We're searching for the pressure that gives YTaO4 (P-4m2) a band gap of 2.251 eV, plus or minus 0.006 eV, by running AM05 in SIESTA 5.4.2 at several settings. The set of possible runs is limited to 0, 3, 6 and 12 GPa.

So first we try 0 GPa. That gives 2.273 eV. So the opening run was at the edge of the range, and it gave too high a value. There is no room to go further out, which means every remaining candidate is on one side. We take 6 GPa next and get 2.232 eV.

Using a straight line through the two latest runs, we'd expect the target at about 3.2 GPa. We run the nearest setting, 3 GPa, and get 2.255 eV. This result is within the tolerance, which ends the search.